A minimum direct gap of 1.65 eV, within 0.10 eV, is the target of this search among 10 crystals that contain sodium. For each candidate, the minimum direct gap is obtained from a separate LDA calculation in Quantum ESPRESSO 7.5.

Earlier calculations provide the formation energy for each candidate. These values are collected below.

\begin{tabular}{lr}
\hline
candidate & formation energy (eV/atom) \\
\hline
NaF (zinc blende) & -2.7276 \\
NaLi2As (Heusler) & -0.6507 \\
NaGe3P3 (Pmc2\_1) & -0.1656 \\
NaTaO3 (Fd-3m) & -2.8513 \\
NaLiTaNbO6 (R3) & -2.8918 \\
NaAlGe (half-Heusler) & -0.0786 \\
NaLaTi2O6 (Pmm2) & -3.4255 \\
Na2MoO4 (spinel) & -2.3057 \\
Na2Te (antifluorite) & -0.9201 \\
NaNbO3 (R3c) & -2.8369 \\
\hline
\end{tabular}

For crystals that contain sodium, it is known from earlier results that a higher formation energy is mostly accompanied by a smaller minimum direct gap. This trend is used to select the next candidate.

1. As the first candidate, NaLiTaNbO6 is calculated, and its minimum direct gap comes out as 3.27 eV.
2. The last result exceeds the target. A candidate with a higher formation energy is therefore calculated: Na2Te (-0.9201 eV/atom), which yields 2.05 eV.
3. Drawing a straight line through the last two points, the target should sit near a formation energy of -0.2736 eV/atom. NaGe3P3 is nearest among those left, with -0.1656 eV/atom, and comes out at 1.32 eV.
4. From the last two results, a linear estimate points to a formation energy of roughly -0.5067 eV/atom. Among those left, NaLi2As is closest with -0.6507 eV/atom. It returns 1.81 eV.

The search was ended at this stage. According to the guiding rule and the values computed so far, a formation energy between -0.6507 eV/atom and -0.1656 eV/atom would be required. None of the untried candidates has a formation energy in that range. The closest value, 1.81 eV, was obtained for NaLi2As.